The task is to find the biaxial strain in the (0001) plane at which ZnGaAsS (R3m) has a density of 4.725 g/cm³, within 0.010 g/cm³, using r2SCAN in the unnamed plane-wave code. Calculations are available only at the following settings: -1.6, -0.8, 0, +0.8 and +1.6 %.

A first run is made at −1.6 %. It gives 4.841 g/cm³. It is known that stretching a crystal usually lowers its density. As the value is too high, the search moves to −0.8 % and obtains 4.783 g/cm³. A straight line through the two latest runs gives about 0.00 %. Rounded to the nearest setting, 0 %, the run yields 4.726 g/cm³. This is within the tolerance, which ends the search after three runs.